To find the pressure that gives CsLaTi2S6 (P-6m2) a mean nearest-neighbour distance of 2.577 Å (within 0.002 Å), I ran a series of PBEsol calculations in Quantum ESPRESSO. Runs can be set up at 0, 1.5, 3 and 4.5 GPa, but not at any setting other than these.

I started at 1.5 GPa, which gives 2.566 Å.

So far the result is too low, and because pressure usually brings the atoms closer together, the search moves to 0 GPa. That run gives 2.577 Å. This result is close enough to 2.577 Å, and the search ends after two runs.